# The longitudinal speed of sound of crystals that contain germanium and the search for a target value

The task here is to find, among 12 crystals that contain germanium, a crystal whose longitudinal speed of sound is 4.140 km/s within 0.100 km/s. Each candidate is calculated in turn with PBEsol in VASP. The following table gives the mean nearest-neighbour distance for each candidate. All values come from earlier calculations.

| candidate | mean nearest-neighbour distance (Å) |
|---|---|
| TaWGe (P3m1) | 2.65 |
| CaNi2Ge2 (I4/mmm) | 2.49 |
| ZrSiGe4N8 (R3m) | 1.93 |
| GeSn (P3m1) | 2.61 |
| Fe3GeC (Pm-3m) | 2.00 |
| MgZnGeSnO6 (R3) | 1.95 |
| MgZn3Ge2O8 (R-3m) | 1.88 |
| SiGe7 (P-43m) | 2.44 |
| Pt3Ge (Cu3Au type) | 2.77 |
| MnCoRhGe (F-43m) | 2.53 |
| LiAgGe (P6_3/mmc) | 2.67 |
| SiGe5 (I-4m2) | 2.43 |

The search is guided by a trend seen in earlier results for crystals that contain germanium, namely that those with a larger mean nearest-neighbour distance mostly have a lower longitudinal speed of sound. We begin with ZrSiGe4N8, whose longitudinal speed of sound comes out at 7.963 km/s. This is too high, so the next candidate should have a larger mean nearest-neighbour distance. We take Pt3Ge, with a mean nearest-neighbour distance of 2.77 Å, and obtain 4.158 km/s. This value lies within the tolerance of the target, so this crystal is the one we were looking for.